# A search over the biaxial strain in the (001) plane for the band gap of Mg2SiSnN4 (I-4)

At which biaxial strain in the (001) plane does the band gap of Mg2SiSnN4 (I-4) come to 2.067 eV, within 0.008 eV? This is determined here with PBEsol calculations carried out in ABINIT 10.8.3. It should be kept in mind that the runs are restricted to the settings 0, +1.5, +3 and +4.5 %.

At 0 %, the first run gives a value of 2.127 eV. The search began at one of the two extreme settings, and the value obtained there was too high. This leaves only the settings on a single side as options, and +3 % was run next. It gave 2.010 eV. By a linear estimate from the two most recent runs, the target lies at about +1.5 %. The calculation at the nearest available setting, +1.5 %, gives 2.064 eV. With this result the target of 2.067 eV is met within the tolerance, and the search ends.